Screening crystals of space group Cm for a target band gap

Which of these 12 crystals of space group Cm has a band gap of 0.7 eV, within 0.1 eV? The band gap is calculated with PBEsol in GPAW, one candidate at a time. The crystal structures were relaxed with PBE before these calculations.

To guide the choice, the mean atomic mass is known for all candidates:

```
candidate,mean atomic mass (u)
HfIn2SiO7,50
ZrTi3O8,30
CuRh,83
Ga4In4As3P5,70
ScAlO3,24
Sc2Al3InN6,31
Si6Ge2Sn3C,57
Al2GaInSe6,71
CaZnCd2O4,49
Ge2BiSbTe2Se3,108
Ta4AsP3,111
YAlInN3,45
```

Earlier results for crystals of space group Cm show that those with a higher mean atomic mass mostly have a smaller band gap, which helps guide the choice. A first calculation for Ge2BiSbTe2Se3 yields a band gap of 0.0 eV. To bring the value up, a crystal with a lower mean atomic mass is needed. CuRh, with a mean atomic mass of 83 u, gives 0.0 eV. That is below the target. Next comes Al2GaInSe6, with a lower mean atomic mass of 71 u, and it gives 0.7 eV. That is close enough to 0.7 eV, which makes this the crystal the search was after.